# Selecting from crystals of four elements by formation energy

This section searches 16 crystals of four elements for one with a formation energy of −3.6194 eV/atom, within 0.1000 eV/atom, calculating one candidate at a time with LDA in the unnamed code.

From earlier calculations, the mean nearest-neighbour distance of every candidate is already known, as listed below.

```
candidate    structure  mean nearest-neighbour distance (Å)
La2TiVO6         Fm-3m                                2.073
BaSrZr2O6          R3m                                2.182
NiPt2IrSi2        R-3m                                2.386
Zr2Si3Sn2C3        R3m                                2.171
Ru2PS2Br          P2_1                                2.251
SrSn2PbO6       P4/mmm                                2.177
AlGa3SbP3         Pmm2                                2.387
BaZrTi2O7         Imma                                1.993
NaLaZr2O6        Fm-3m                                2.204
Ga3InSbP3          R3m                                2.415
SrSc2NbO6          R32                                1.990
ThHfSi2O8        I-4m2                                1.728
Pt2TeSe2S         P3m1                                2.534
Cd6TeSe3S2        P3m1                                2.562
CsPbBrCl2       P4/mmm                                3.018
BaSrNb2O6        Fm-3m                                2.173
```

Guiding the choice is a trend seen in earlier results for crystals of four elements: a larger mean nearest-neighbour distance mostly goes with a higher formation energy. For NiPt2IrSi2, the first candidate, the result is −0.1517 eV/atom. Too high. Moving to a smaller mean nearest-neighbour distance, the next choice is ThHfSi2O8 (1.728 Å), which yields −3.5636 eV/atom. The target of −3.6194 eV/atom is met within the tolerance by this crystal, and no further candidates are needed.